# Searching crystals that contain ruthenium for a wanted net spin moment per atom

Here the candidates are 9 crystals that contain ruthenium, and the target is a net spin moment per atom of 0.570 μB within 0.010 μB. We compute it with PW91 in SIESTA 5.4.2 for one crystal at a time. Before the calculations, all structures were relaxed with a different method, PBEsol. The table below lists the density of states near the Fermi level for each candidate, taken from earlier calculations.

| candidate | DOS within 0.2 eV of the Fermi level (states/eV per atom) |
|---|---|
| TiV2RuO6 (R3) | 0.41 |
| SrCaRu2O6 (Imm2) | 0.45 |
| Sr2HfRuO6 (I4/m) | 0.26 |
| RuSnPb2O6 (P4/mmm) | 0.33 |
| SrRu2PbO6 (Imm2) | 0.49 |
| FeNiRu2 (C2/m) | 1.12 |
| CoIr2Ru3 (P-3m1) | 1.06 |
| Ba2TaRuO6 (P4/mmm) | 0.28 |
| BaSrRu2O6 (Imm2) | 0.41 |

Among crystals that contain ruthenium, a higher density of states near the Fermi level has so far mostly gone with a larger net spin moment per atom. This guides the choice of the next candidate.

The first candidate is SrRu2PbO6, and its net spin moment per atom comes out as 0.342 μB. As the value falls short of the target, the next candidate is chosen with a higher density of states near the Fermi level. This is CoIr2Ru3 (1.06 states/eV per atom), which yields 0.227 μB. Here the trend breaks down: CoIr2Ru3 ends up further from the target. We keep in mind that the density of states near the Fermi level is only a rough guide and continue. With the value too low, the next choice is FeNiRu2, which has a higher density of states near the Fermi level of 1.12 states/eV per atom and gives 0.574 μB. We have found the crystal we were looking for, after three runs.